Which of 11 crystals that contain indium has an effective electron mass of 0.425 mₑ, within 0.010 mₑ? We calculate the effective electron mass candidate by candidate with TPSS in VASP 6.6.1. We first relax all structures with PBEsol and then run the calculations on them.

The following table gives the band gap of the candidates, as obtained in earlier calculations.

```
candidate   structure  band gap (eV)
Y3AlIn2N6        P31m           0.73
ScAl2InO6          R3           3.62
ScAl2InO6       P-3m1           3.05
Y3Sc2InN6          Cm           0.48
Y2Al3In3N8       R-3m           1.50
ScInO3            R3c           2.99
Al3GaIn2P6       P31m           1.62
AlGa2In2P5       Imm2           1.43
Al3Ga2InP6       P31m           1.64
Al2GaIn2P5         Cm           1.26
In2Ge2O7         C2/m           2.24
```

The choice follows a trend seen in earlier results for crystals that contain indium. Those with a larger band gap mostly also have a larger effective electron mass.

The search opens with Al3Ga2InP6. Its effective electron mass is 0.303 mₑ.

Too low. Next comes ScAl2InO6 (P-3m1), with a larger band gap of 3.05 eV. We obtain 0.426 mₑ.

The result lies within the tolerance. We take this crystal as the answer and end the search.